This part looks for the biaxial strain in the (010) plane that gives Mo2Se3S (Imm2) an effective hole mass of 0.92 mₑ, within 0.01 mₑ. All runs use r2SCAN+D3(BJ) in VASP. We can only run the calculation at -1, 0, +1 and +2 %.

The starting point is 0 %, with a result of 0.86 mₑ.

This is below the target, and one point is not enough to show which way to move. A second run at −1 % gives 0.92 mₑ. That falls within the tolerance, which finishes the search after two runs.